Setting the lattice parameter c of TiH2 (I4/mmm) by varying the pressure

We search for the pressure at which the lattice parameter c of TiH2 (I4/mmm) equals 4.0199 Å within 0.0080 Å, using PBEsol in Quantum ESPRESSO 7.5. Runs can only be done at 0, 3, 6, 9 and 12 GPa. Nothing in between is available.

We start at 0 GPa and obtain 4.1377 Å. The value so far is too high. Since pressure usually shortens the lattice parameters, the next run moves to 3 GPa, which gives 4.0957 Å.

The linear estimate from the last two runs puts the target near 8.4 GPa. We run at 9 GPa, the closest setting, and obtain 4.0199 Å. This lies within the tolerance, and the search ends.